**Debye temperature among crystals of space group P-4m2**

Our aim was to find a candidate among 11 crystals of space group P-4m2 with a Debye temperature within 7.0 K of 338.2 K. The calculations were done one crystal at a time in VASP 6.6.1 with PBEsol. We already have the mean atomic mass for all candidates. It is given in the following table.

```
candidate   mean atomic mass (u)
ZnCd2HgTe4                125.15
GaBAs2                     57.59
Li2ZnCdAs2                 56.92
Al2Ga2Sb3P                 73.71
ZnCd3S4                    66.36
Mg2Ag2SbAs                 76.84
AlGa2InAs4                 72.62
Hg2TeSe                   151.94
Pd2NCl                     65.57
SiGeSn6                   101.62
Zn4Te3Se                   90.41
```

Previous results for crystals of space group P-4m2 suggest that the mean atomic mass and the Debye temperature tend to move in opposite directions: a higher mean atomic mass mostly means a lower Debye temperature. We let this guide our choice. First we calculated AlGa2InAs4: 311.4 K. The value is below the target, so we picked Pd2NCl, which has a lower mean atomic mass (65.57 u). Its result is 250.8 K. For Pd2NCl, the result moved away from the target, against the rule of thumb, so the mean atomic mass is not all that counts. We carried on with the search. Since the result was too low, the next candidate needed a lower mean atomic mass. I chose Li2ZnCdAs2, with 56.92 u, and got 337.1 K. This matches 338.2 K within the tolerance, so the search is over.